Aim: find the biaxial strain in the (001) plane at which Nb2CN (Imm2) has a mean nearest-neighbour distance of 2.2328 Å (tolerance 0.0005 Å). Method: PBE, run in VASP. Possible settings for the runs: 0, +0.5, +1 and +1.5 % only.

Began at +0.5 % and got 2.2360 Å.

The result is too high, and stretching a crystal usually moves its atoms apart. Moved to 0 % accordingly, which gives 2.2328 Å.

This is close enough to 2.2328 Å, so the search ends here, after two runs.